For Nb5Al2C3 (R-3m), the goal is a mean nearest-neighbour distance of 2.3126 Å within 0.0006 Å, and the biaxial strain in the (0001) plane that gives it is sought through PBEsol calculations in VASP. Only the settings 0, +0.75, +1.5 and +2.25 % were available for the runs.

A first run is made at 0 % and gives 2.3083 Å. The value so far is too low. Since stretching a crystal usually moves its atoms apart, the next setting is +1.5 %, which gives 2.3164 Å. A straight line through the last two runs reaches the target at about +0.80 %. The nearest available setting is +0.75 %, which gives 2.3124 Å. Here the target of 2.3126 Å is met within the tolerance, after three runs in total.

The table that follows gives every run in the sequence in which it was carried out.

```
strain (%)  mean nearest-neighbour distance (Å)
0                                        2.3083
1.5                                      2.3164
0.75                                     2.3124
```